At which share of Cl replaced by Br does the lattice parameter a of YTaCl8 (P2) reach 6.503 Å, within 0.020 Å? We answer this with PET-OMat-S+D3(BJ) calculations in UPET. Only the settings 0, 25, 62.5, 87.5 and 100 % are available for runs.

At 87.5 %, the first calculation yields 6.543 Å. Too high, but a single point does not tell the direction. The second run, at 25 %, gives 6.368 Å. From the last two runs, a linear estimate gives roughly 73 %. The nearest setting is 62.5 %, with a result of 6.499 Å. This meets the target of 6.503 Å within the tolerance, and the search stops.